**Tuning the band gap of MgCd2Te2Se (Cm) by thickness of a film with (010) faces**

The question is which thickness of a film with (010) faces gives MgCd2Te2Se (Cm) a band gap of 2.38 eV, within 0.03 eV. Runs at several settings with HSE06@PBE in GPAW answer it. Before these calculations, all structures were relaxed with r2SCAN. For reference, the available settings are 4.5, 6.7, 9 and 11.2 Å, and no others.

At 6.7 Å, the first calculation yields 2.57 eV. Since the result is too high and the direction is not yet known, the next run is at 4.5 Å. It yields 3.03 eV.

The target lies the other way. A run at 9 Å gives 2.52 eV. The target is still ahead in the same direction. A run at 11.2 Å gives 2.39 eV. This falls within the tolerance, so the search is complete.